Finding a target band gap in crystals of two elements

The task is to find, among 13 crystals of two elements, a crystal with a band gap of 2.875 eV, give or take 0.100 eV. We compute the candidates one by one with TASK in GPAW 26.7.0. The relaxed structures come from HSE06. Known values of the mean atomic mass for the candidates:

| candidate | structure | mean atomic mass (u) |
|---|---|---|
| SiGe | P-3m1 | 50.4 |
| GeC | P6_3mc | 42.3 |
| Cu2Se | Pn-3m | 68.7 |
| MgS | NiAs type | 28.2 |
| SnS2 | I-42d | 60.9 |
| ZnTe | P6_3mc | 96.5 |
| CaS | P6_3/mmc | 36.1 |
| PbTe | rock salt | 167.4 |
| SiGe | P-6m2 | 50.4 |
| SiC | P6_3mc | 20.0 |
| ZnS | wurtzite | 48.7 |
| TiO2 | I4_1/amd | 26.6 |
| CdP2 | Pna2_1 | 58.1 |

In crystals of two elements, a smaller band gap mostly goes with a higher mean atomic mass, according to earlier results. This guides the search.

1. First candidate: CdP2, with 2.169 eV.
2. That falls short. A lower mean atomic mass should help, so we take CaS with 36.1 u. It yields 4.231 eV.
3. Since the result is too high, the next candidate has a higher mean atomic mass: SiGe (P-3m1), at 50.4 u, giving 1.049 eV.
4. A line through the last two points suggests a mean atomic mass of roughly 42.2 u. Among those left, GeC is closest at 42.3 u and gives 2.854 eV.

This is the crystal we wanted. We stop here.